# In search of the right biaxial strain in the (0001) plane: the isotopically pure lattice thermal conductivity at 300 K of KLaS2 (R-3m)

The aim here is to find the biaxial strain in the (0001) plane at which KLaS2 (R-3m) attains an isotopically pure lattice thermal conductivity at 300 K of 3.2 W/(m K), to within 0.1 W/(m K). The answer comes from calculations with PBEsol, run in VASP. Within this study, a crystal can be computed at 0, +1.5, +3 and +4.5 % only.

A first calculation at 0 % yields 3.7 W/(m K). With the extreme setting of the first run giving too high a result, every remaining candidate lay on a single side of it. Of these, +3 % was tried next, and the calculation returned 2.7 W/(m K). A straight line through the last two runs reaches the target at about +1.5 %. The nearest available setting is +1.5 %, which gives 3.2 W/(m K). With this result inside the tolerance, the search is complete after three runs.

The runs described above are gathered here in a single table, arranged in the order of their execution.

| strain (%) | lattice thermal conductivity at 300 K, single isotopes (W/(m K)) |
|---|---|
| 0 | 3.7 |
| 3 | 2.7 |
| 1.5 | 3.2 |